**Finding a target band gap among crystals that contain nitrogen**

We search 8 crystals that contain nitrogen for a band gap of 5.2 eV, within 0.1 eV, running optB88-vdW in CP2K on a single candidate at each step. The crystal structures come from a prior relaxation with rVV10.

The mean atomic mass of each candidate is already known and appears in the table below.

| candidate | mean atomic mass (u) |
|---|---|
| AlB3N4 (C2/m) | 14.4 |
| H12C22SN2O2 (P-1) | 9.4 |
| GaInAsN (R3m) | 68.4 |
| H4SeCN2 (P2_12_12) | 15.4 |
| TeH4CN2 (P2_12_12) | 21.5 |
| H4CN2O (P2_12_12) | 7.5 |
| GaB2SbN2 (Cm) | 40.2 |
| H4CSN2 (P2_12_12) | 9.5 |

Earlier results for crystals that contain nitrogen show that those with a higher mean atomic mass mostly have a smaller band gap. This guides the choice of the next candidate. We start with H4CSN2, which gives 3.0 eV. This is too low, so the next candidate has a lower mean atomic mass: H4CN2O, at 7.5 u. It gives 5.2 eV. The search therefore ends with this crystal as the one sought.